Maximum zone-centre phonon frequency without LO shift of ZrB2 (P6/mmm) as a function of biaxial strain in the (0001) plane

The goal is a maximum zone-centre phonon frequency without LO shift of 833 cm⁻¹ for ZrB2 (P6/mmm), within 8 cm⁻¹. The setting varied is the biaxial strain in the (0001) plane. Calculations use PBE in GPAW. Only the settings -3.6, -2.4, -1.2 and 0 % are available for runs.

The first run is at 0 %. It gives 772 cm⁻¹. With -2.4 %, the second run gives 857 cm⁻¹. It is chosen because the first run, made at the end of the range, gave a value that is too low. Only one side of the range was left to search.

The last two results define a straight line. This line meets the target at about -1.7 %. The next run uses the nearest setting, -1.2 %, and gives 815 cm⁻¹. Between -2.4 % and -1.2 % there is no further setting to try. The target of 833 cm⁻¹ falls between their two results, but both miss the tolerance. The best available setting is -1.2 %, which gives 815 cm⁻¹. A linear estimate puts the target at roughly -1.7 %.